We ask at which strain along [111] under uniaxial stress the volume per atom of CaF2 (fluorite) reaches 13.429 Å³, within 0.005 Å³, and answer with r2SCAN calculations in VASP. Runs are available at -2.25, -1.5, -0.75 and 0 % and at no other setting.

At 0 %, the first calculation yields 13.500 Å³.

It is known that stretching a crystal usually gives it more volume. As the present result is too high, the search continues with -0.75 % and finds 13.464 Å³.

A straight line through the last two runs reaches the target at about -1.48 %. The nearest available setting, -1.5 %, gives 13.429 Å³.

The result lies within the tolerance, which ends the search after three runs.